In-plane stress of Mg4ZnO5 (R-3m) as a function of biaxial strain in the (10-10) plane

Target for Mg4ZnO5 (R-3m): in-plane stress of 8.6 GPa, tolerance 1.0 GPa. The setting varied is biaxial strain in the (10-10) plane. Calculations use rigid-ion Morse in LAMMPS. Only -3, -1.5, +1.5 and +3 % are open for calculation.

At -3 % the result is -11.9 GPa. Current result: too low. Because more stretching needs more tensile stress, +1.5 % is the setting to try next. The run gives 4.9 GPa. Drawing a line through the last two results gives about +2.5 %. At +3 % the result is 9.1 GPa. The target is met within tolerance after three runs. No further runs.

Below is each run from this entry, listed in the order it was made.

```
strain (%)  in-plane stress (GPa)
-3                          -11.9
1.5                           4.9
3                             9.1
```